For Cu2AgSn (Pmn2_1), find the biaxial strain in the (001) plane that gives an in-plane stress of -1.7 GPa, within 0.2 GPa. Method PBEsol, program SIESTA. Runs are possible only at -1, -0.5, +0.5 and +1 %.

Beginning at -0.5 %: -0.8 GPa. So far the value is too high. It is known that more stretching needs more tensile stress, so the next run uses -1 % and gives -1.6 GPa. This lies within tolerance. No further runs are needed.